A screen of films that contain scandium for a chosen density of states near the Fermi level

The task is to find, among 13 films that contain scandium, a crystal whose density of states near the Fermi level is 0.8 states/eV per atom, within 0.1 states/eV per atom. Each candidate is calculated in turn with PBEsol as implemented in VASP 6.6.1.

Earlier calculations provide the mean nearest-neighbour distance for every candidate. These values are collected below.

```
candidate        crystal structure                     film  mean nearest-neighbour distance (Å)
LiSc2Pt(110)               Heusler                    9.2 Å                               2.7292
Sc2Ni2Sn(100)               P4/mbm                    3.5 Å                               2.4759
ScTaFeRu(110)                 P4mm                    6.6 Å                               2.5784
ScS(110)                 rock salt                    9.1 Å                               2.5125
MgScZnPt(110)                    –   9 Å, Mg at the surface                               2.7173
ScZn(110)                CsCl type                    7.0 Å                               2.8291
ScTaN2(11-20)             P6_3/mmc                    7.6 Å                               2.0911
YSc3InN5(100)                    –  10 Å, In at the surface                               2.1590
LuSc2S3(110)                     –  11 Å, Lu at the surface                               2.5566
ScTi2N3(010)                  Immm                    8.6 Å                               2.0627
MgScPtSi(10-10)             P6_3mc                    7.5 Å                               2.5680
ScInAu2(110)               Heusler                    9.5 Å                               2.8605
ScN(001)                         –  11 Å, Sc at the surface                               2.1883
```

Earlier results for films that contain scandium show that those with a larger mean nearest-neighbour distance mostly have a higher density of states near the Fermi level. This tendency guides the choice among the candidates.

For YSc3InN5(100), the first candidate, the density of states near the Fermi level comes out as 0.5 states/eV per atom. Because this is too low, the search moves to Sc2Ni2Sn(100), a crystal with a larger mean nearest-neighbour distance of 2.4759 Å. Its result is 0.8 states/eV per atom. This value agrees with the target of 0.8 states/eV per atom within the tolerance, so this crystal is the one looked for.